The goal is a minimum direct gap of 2.25 eV for WMo3O12 (Pm), give or take 0.02 eV. The question is what biaxial strain in the (001) plane gets there. We use rev-vdW-DF2 calculations in VASP to find out. Runs were possible at a fixed set of settings only. These were 0, +1.5, +3 and +4.5 %.

At +4.5 %, the calculation gives 2.62 eV. The search began at an extreme setting. The result came out too high. Only settings on one side can bring it down, so +1.5 % is next. The new value is 2.46 eV. This is closer, but not there yet. We push on to 0 % and get 2.24 eV. That meets the target of 2.25 eV, so the search is over. An interpolation between the runs puts the exact value of 2.25 eV at about +0.07 %.